### Matching a chosen heat capacity at 300 K within a set of crystals of space group P-6m2

This search goes through 15 crystals of space group P-6m2 looking for a heat capacity at 300 K of 23.55 J/(K·mol of atoms) within 0.20 J/(K·mol of atoms). The heat capacity at 300 K of each candidate comes from a separate PET-OMAD-S calculation in UPET 0.3.1.

The table below lists the volume per atom of each candidate, taken from earlier calculations.

```
candidate  volume per atom (Å³)
ZrHfN2                     11.5
Al2CuAg                    14.7
Al3Ni                      14.2
NbVN2                       9.6
ZrMoC2                     11.2
NiCu3                      11.0
TaVN2                       9.6
Al3Ag                      16.2
Ta2NbN3                    10.6
NiRu3                      12.7
SiSn                       26.9
NiRh3                      12.8
Ta2MoN3                    10.4
VWN2                        9.3
ZrTiN2                     10.5
```

Among crystals of space group P-6m2, a larger volume per atom has mostly gone with a higher heat capacity at 300 K in earlier results, and the search uses this to choose candidates. The first candidate is VWN2, and its heat capacity at 300 K comes out at 18.70 J/(K·mol of atoms). Too low, so we pick a candidate with a larger volume per atom. Al3Ag has 16.2 Å³ and gives 23.93 J/(K·mol of atoms). A straight line through the last two results puts the target at a volume per atom of about 15.7 Å³. Of the candidates left, Al2CuAg comes nearest with 14.7 Å³, and it gives 24.48 J/(K·mol of atoms). For Al2CuAg, the value went the wrong way despite the rule of thumb. The volume per atom does not tell the whole story. We need to come down, so we try NiRu3, whose volume per atom of 12.7 Å³ is smaller. The calculation gives 23.37 J/(K·mol of atoms). This is the crystal we were looking for, and the search ends here.